### Finding a formation energy match among crystals that contain gallium

Target: formation energy of -0.29 eV/atom, tolerance 0.05 eV/atom, among 16 crystals that contain gallium. Formation energy is computed per candidate, using PET-OMAD-S in UPET.

Earlier calculations supply volume per atom for all candidates, listed below.

| candidate | volume per atom (Å³) |
|---|---|
| AlGa4P5 (I-4) | 20.18 |
| AlGa3InAs5 (Cm) | 23.79 |
| YScGa2SbN5 (Imm2) | 14.34 |
| AlGa3P3N (R3m) | 17.55 |
| HfGaAu2 (Heusler) | 17.51 |
| GaIn5P6 (P31m) | 24.46 |
| Sc3GaIn3N7 (R3m) | 11.51 |
| Sc6GaN7 (R-3m) | 10.88 |
| LaScGaN3 (I4mm) | 13.30 |
| Ga2In2Sb3As (R3m) | 30.05 |
| Ga2InAs3 (Cmc2_1) | 24.42 |
| Ga2InBiN2 (P3m1) | 18.00 |
| YGaN2 (P-4m2) | 14.43 |
| GaIn2SbP2 (P3m1) | 26.37 |
| Sc2Al3GaN6 (C2/m) | 9.46 |
| Al3GaInB3N8 (Pm) | 9.24 |

Earlier results for crystals that contain gallium show that a larger volume per atom mostly comes with a higher formation energy. This guides the choice of candidate. Al3GaInB3N8 is run first and gives -0.85 eV/atom. Result too low. Next candidate HfGaAu2, volume per atom 17.51 Å³, larger than before. Result -0.43 eV/atom. A straight line through the last two results puts the target at a volume per atom of about 20.27 Å³. Closest remaining: AlGa4P5 (20.18 Å³), giving -0.43 eV/atom. This lies below the target. A crystal with a larger volume per atom is tried next: AlGa3InAs5, at 23.79 Å³. The result is -0.30 eV/atom. Target met. This crystal ends the search after four runs.